For WMoSn2S8 (Pmm2), the strain along [100] under uniaxial stress is sought at which the uniaxial stress equals -3.8 GPa within 0.4 GPa. The search uses PBE+D3(BJ) as implemented in VASP. Calculations can be run only at the following settings: -3, -1.5, +1.5 and +3 %.

Run one is made at +1.5 % and gives 1.7 GPa.

The value so far is too high. Since more stretching needs more tensile stress, the next setting lies on the side this indicates, and -3 % gives -3.8 GPa. That lies within tolerance of the target of -3.8 GPa, and the search stops after two runs.